We ask which of 15 crystals that contain chlorine has a density of states near the Fermi level of 0.252 states/eV per atom, within 0.030 states/eV per atom. The density of states near the Fermi level is calculated with PBE in GPAW, one candidate at a time. The structures used here had previously been relaxed with PBEsol.

The known mean atomic mass of each candidate is shown below.

| candidate | mean atomic mass (u) |
|---|---|
| Ni2NCl (P3m1) | 41.71 |
| Ga2Sb2P3Cl3 (Pmm2) | 58.22 |
| V2Sb2P3Cl3 (Pmm2) | 54.47 |
| RbSn2PCl6 (P4/mmm) | 56.66 |
| Bi2SbCl (R-3m) | 143.79 |
| K2MoCl6 (Fm-3m) | 42.98 |
| SnPbPCl (R3m) | 98.08 |
| Ga2PCl (R-3m) | 51.47 |
| Fe2Sb2P3Cl3 (Pmm2) | 55.45 |
| LiAg2Cl6 (P321) | 48.38 |
| Ni2PCl (P3m1) | 45.95 |
| Ba2CuI2Cl4 (I4/mmm) | 81.53 |
| ZnCdAsCl (P-6m2) | 72.04 |
| Li3WCl6 (Fm-3m) | 41.74 |
| Ti2NCl (P-3m1) | 36.30 |

Earlier results for crystals that contain chlorine show that those with a higher mean atomic mass mostly have a lower density of states near the Fermi level. This trend guides the choice among the candidates.

For Ti2NCl, the first candidate, the calculated density of states near the Fermi level is 0.728 states/eV per atom.

Being above the target, this result leads us to ZnCdAsCl, which has a higher mean atomic mass of 72.04 u. The calculation returns 0.238 states/eV per atom.

That crystal meets the target within the tolerance, so the search concludes here, having taken two runs.